## Formation energy of crystals that contain indium: search for a target value

Which of 11 crystals that contain indium has a formation energy of -0.24 eV/atom, within 0.04 eV/atom? The formation energy is calculated with PBEsol in VASP, one candidate at a time. The table lists the mean nearest-neighbour distance of each candidate from earlier calculations.

| candidate | mean nearest-neighbour distance (Å) |
|---|---|
| InTe (zinc blende) | 3.00 |
| InAg6Sn (P4/mmm) | 2.93 |
| YAl2InN4 (P2/m) | 2.14 |
| In3SbAs2 (P3m1) | 2.66 |
| NaIn2 (I4/mmm) | 3.24 |
| In3Sb2P (P3m1) | 2.68 |
| InNi (P6/mmm) | 2.61 |
| Sc2InB2N5 (Immm) | 1.90 |
| Na10In2Se3S5 (P1) | 2.65 |
| ScGa2In3N6 (Cm) | 2.02 |
| Al4GaInSb2As4 (Cm) | 2.50 |

For crystals that contain indium, earlier results link the mean nearest-neighbour distance to the formation energy: where the mean nearest-neighbour distance is larger, the formation energy is mostly higher. The choice of candidates follows this.

For InTe, the first candidate, the formation energy comes out as -0.02 eV/atom.

With the value too high, the next candidate is In3Sb2P, with a smaller mean nearest-neighbour distance (2.68 Å). It yields -0.07 eV/atom.

Too high, so the search moves to a smaller mean nearest-neighbour distance. Al4GaInSb2As4, with 2.50 Å, gives -0.26 eV/atom.

This is the crystal sought. The search took three runs.